This search covers 14 crystals that contain oxygen. The target density of states near the Fermi level is 0.301 states/eV per atom, within 0.020 states/eV per atom. Candidates are calculated one after the other with PBE in GPAW 26.7.0. Known values of volume per atom from earlier calculations are given in the table for each candidate.

| candidate | structure | volume per atom (Å³) |
|---|---|---|
| Sr2CrO4 | I4/mmm | 13.2 |
| Rb2Sn2O5 | P4/mmm | 16.8 |
| CdHgO2 | P4/mmm | 14.3 |
| Ba2TaBiO6 | P4/mmm | 16.3 |
| PdO | wurtzite | 12.8 |
| HfV2O6 | C222 | 20.9 |
| Sr2MnCoO6 | Fm-3m | 11.4 |
| Ti2O | CdI2 type | 12.3 |
| MnCrO2 | I4_1/amd | 11.9 |
| MoPbO3 | cubic perovskite | 13.0 |
| InCuO2 | P4mm | 13.4 |
| MoGeO4 | Cmmm | 10.6 |
| TaNbO4 | I-4m2 | 12.0 |
| CaMoO3 | cubic perovskite | 12.3 |

Earlier results for crystals that contain oxygen show a trend. Those with a larger volume per atom mostly have a lower density of states near the Fermi level. This guides the choice of candidates.

Start with Sr2CrO4. The run gives 0.398 states/eV per atom. Too high. So the next candidate has a larger volume per atom. This is CdHgO2, at 14.3 Å³. Result: 0.161 states/eV per atom. A linear estimate places the target near a volume per atom of 13.7 Å³. The next candidate is InCuO2 (13.4 Å³), the closest of those remaining, with a result of 0.381 states/eV per atom. Search ended. Based on the results so far and the search rule, the wanted crystal should have a volume per atom between 13.4 Å³ and 14.3 Å³. No untried candidate lies in this range. The closest result was that of InCuO2, with 0.381 states/eV per atom.